### Searching crystals that contain magnesium for a wanted formation energy

Take 9 crystals that contain magnesium. We look for a formation energy of -1.1163 eV/atom, with a tolerance of 0.0800 eV/atom. We calculate one crystal after another with r2SCAN+D3(BJ) in VASP 6.6.1.

First, the known values. Earlier calculations give each candidate's mean nearest-neighbour distance, as listed here.

| candidate | mean nearest-neighbour distance (Å) |
|---|---|
| MgHg2SnO5 (P3m1) | 2.172 |
| MgTiO3 (P4mm) | 1.875 |
| Mg2In2Te2Se3 (P-3m1) | 2.652 |
| MgO (rock salt) | 2.087 |
| MgAl2O4 (spinel) | 1.914 |
| MgZn2CdO4 (Amm2) | 1.983 |
| Mg2In2Te2S3 (P-3m1) | 2.562 |
| Mg2In2Te2O3 (P-3m1) | 2.281 |
| Mg2Ga2Te2S3 (P-3m1) | 2.427 |

Earlier results for crystals that contain magnesium show a trend. Those with a larger mean nearest-neighbour distance mostly have a higher formation energy. We use this to guide the choice.

First up is MgAl2O4, which gives -3.3620 eV/atom.

Too low. We move to Mg2In2Te2Se3, whose mean nearest-neighbour distance is larger at 2.652 Å. That gives -0.9155 eV/atom.

The last two results define a straight line. That line reaches the target near a mean nearest-neighbour distance of 2.591 Å. So we take Mg2In2Te2S3, at 2.562 Å, and get -1.0069 eV/atom.

Fit a line through the two latest results. It suggests a mean nearest-neighbour distance of roughly 2.454 Å. Among the rest, Mg2Ga2Te2S3 is closest with 2.427 Å. That gives -1.0684 eV/atom.

This is close enough to -1.1163 eV/atom. So this crystal is the one we wanted.